Locating the share of Cl replaced by F at which Cs2CdCl4 (I4/mmm) reaches a target volume per atom

This section determines the share of Cl replaced by F that gives Cs2CdCl4 (I4/mmm) a volume per atom of 22.5 Å³, within 0.7 Å³, from PBE calculations in VASP 6.6.1. The available settings are limited to 0, 25, 50, 75 and 100 %.

Our starting point is 25 %, with a result of 33.1 Å³. Since one run alone does not reveal the direction and the value is too high, we try 75 % next and obtain 26.1 Å³. Since the previous step falls short, we proceed in the same direction to 100 %, which yields 22.3 Å³. This satisfies the tolerance, and the search concludes. By interpolation, the value would equal 22.5 Å³ at approximately 98.7 %.